The aim is to find the biaxial strain in the (10-10) plane at which the strain normal to the plane of GaSb (wurtzite) reaches -0.495 %, to within 0.100 %. Calculations with PBEsol in VASP are used for this. No settings other than -2, -1, +1 and +2 % are available for calculation.

A first run at +2 % yields -1.080 %. -1 % is chosen next because the value is too low and a crystal that is stretched in a plane usually gets thinner across it. It gives 0.647 %.

From the last two runs, a linear estimate places the target at roughly +1.0 %. The run at +1 %, the nearest setting, yields -0.555 %. That meets the target of -0.495 % within the tolerance, and the search stops after three runs.